Here the task is to find the strain along [100] under uniaxial stress that brings the transverse strain of Ge2SiN4 (P2_1/m) to −0.3 %, with a tolerance of 0.1 %. The runs are done with SevenNet-l3i5 in SevenNet 0.13.0. My calculations are limited to the following settings: -2, -1, +1 and +2 %.

The first run, at +2 %, gives −0.6 %. The value so far is too low. Since a crystal that is stretched in one direction usually shrinks across it, I move to +1 %, which gives −0.3 %. This is near enough to −0.3 %, and the search is finished.